A search among films that contain tellurium for a chosen band gap

The question was which of 10 films that contain tellurium has a band gap of 0.6 eV, within 0.1 eV. The band gap had to be calculated with LDA in the unnamed code for one candidate at a time.

Earlier calculations provide the mean nearest-neighbour distance for all of the candidates, which I list here.

| candidate | crystal structure | film | mean nearest-neighbour distance (Å) |
|---|---|---|---|
| Zn2CdHg2Te5(010) | Cm | 4.4 Å | 2.6054 |
| Te5Se(100) | C2 | 5.9 Å | 2.8804 |
| GaIn3Te4(100) | I-42m | 4.1 Å | 2.8405 |
| YBiTeO2(100) | I4mm | 7.8 Å | 2.3309 |
| CdPbTe2(11-20) | R-3m | 8.7 Å | 2.8360 |
| MgSnTeS(11-20) | R3m | 14.2 Å | 2.6100 |
| Zn5Be15Te2S18(11-20) | – | 9 Å, Te at the surface | 2.0756 |
| AlAgTe2(110) | I-42d | 8.8 Å | 2.5973 |
| ZnCdTeSe(11-20) | R3m | 6.3 Å | 2.4895 |
| CdSnTe2(11-20) | R-3m | 6.5 Å | 2.8823 |

Earlier results for films that contain tellurium show that those with a larger mean nearest-neighbour distance mostly have a smaller band gap. I used this to guide the choice of candidates. For Zn2CdHg2Te5(010), the first candidate, the result was 1.7 eV. To bring the value down, the next crystal needed a larger mean nearest-neighbour distance. I took CdSnTe2(11-20), with 2.8823 Å, and the result was 0.0 eV. The last two results, taken on a straight line, point to a mean nearest-neighbour distance of about 2.7846 Å. With 2.8360 Å, CdPbTe2(11-20) comes nearest of the remaining candidates, and its result was 0.4 eV. Since this falls short of the target, I turned to a crystal with a smaller mean nearest-neighbour distance, namely MgSnTeS(11-20) (2.6100 Å), and obtained 0.9 eV. I regret that the search ended without finding a crystal that meets the requirement. By the rule that guided it and by the results obtained, the mean nearest-neighbour distance of the wanted crystal should fall between 2.6100 Å and 2.8360 Å. No untried candidate lies in that interval. Of all the crystals computed, CdPbTe2(11-20) came closest, with 0.4 eV.